Finding a target elastic constant C33 within crystals of space group I4/mmm that contain copper

Using PBEsol in VASP, we calculate the elastic constant C33 of 8 crystals of space group I4/mmm that contain copper one by one until a value of 182.13 GPa, within 3.00 GPa, is found. Values of the formation energy are already available for all candidates from earlier calculations and are summarized in the following table.

```
candidate  formation energy (eV/atom)
TlCu2S2                        -0.286
ScCu2                          -0.248
ThAl8Cu4                       -0.289
Cu2CN2                          0.351
Al3Cu                          -0.038
SrCu2Si2                       -0.400
Cu2Ir                           0.149
Hf2Cu                          -0.161
```

In crystals of space group I4/mmm that contain copper, as earlier results show, those with a higher formation energy mostly also have a higher elastic constant C33. The search is directed accordingly. A first calculation for Cu2Ir yields 231.18 GPa. This is too high, so a crystal with a lower formation energy comes next: Al3Cu, whose formation energy is -0.038 eV/atom. It gives 183.78 GPa. No further crystals need to be examined, since this one meets the target within the tolerance.